Target: a density of 8.41 g/cm³ for HfVSiGe (Pmm2), within 0.02 g/cm³. The setting to vary is the biaxial strain in the (001) plane. All runs use PBEsol in Quantum ESPRESSO. Settings are fixed in advance. They are 0, +1.2, +2.4 and +3.6 %, and runs are possible at these only.

A first calculation at +2.4 % gives 8.53 g/cm³. The value so far is too high. It is known that stretching a crystal usually lowers its density. The next setting is therefore +3.6 %. It gives 8.41 g/cm³. That is close enough to 8.41 g/cm³. No further runs are needed.